Searching films with (10-10) faces for a desired electron affinity

Using PBE0@PBE in GPAW 26.7.0, we went through 12 films with (10-10) faces one candidate at a time, looking for one with an electron affinity of 2.3 eV, within 0.1 eV. All structures were taken from an earlier relaxation with PBE.

Earlier calculations give the band gap for every candidate, as summarised in the following table.

| candidate | crystal structure | film | band gap (eV) |
|---|---|---|---|
| AlN(10-10) | wurtzite | 5.4 Å | 4.451 |
| C(10-10) | P6_3/mmc | 17.4 Å, H-capped | 3.224 |
| ZnSe(10-10) | – | 10 Å, Se at the surface | 3.348 |
| MgCd2O3(10-10) | P-3m1 | 5.6 Å | 2.552 |
| GaP(10-10) | wurtzite | 6.7 Å | 2.971 |
| Al5GaN6(10-10) | P31m | 14.1 Å | 4.870 |
| Zn3Se2O(10-10) | – | 10 Å, O at the surface | 2.635 |
| GaAs(10-10) | wurtzite | 10.5 Å | 2.189 |
| ZnS(10-10) | P6_3mc | 7.8 Å | 2.751 |
| AlGa5N6(10-10) | P31m | 9.6 Å | 3.868 |
| Al2GaB3P3N3(10-10) | P31m | 4.8 Å | 3.032 |
| CdTe(10-10) | – | 12 Å, Te at the surface | 2.510 |

Among films with (10-10) faces, a larger band gap has mostly gone together with a smaller electron affinity in earlier results. This trend guides which candidate we try next. The first candidate is CdTe(10-10), with an electron affinity of 3.6 eV. To bring the result down, we pick a crystal with a larger band gap, namely AlGa5N6(10-10) (3.868 eV), and obtain 3.3 eV. This is too high, so we turn to a crystal with a larger band gap: Al5GaN6(10-10), whose band gap is 4.870 eV. It gives 2.3 eV. This is close enough to 2.3 eV to satisfy the tolerance, and we take this crystal as the result.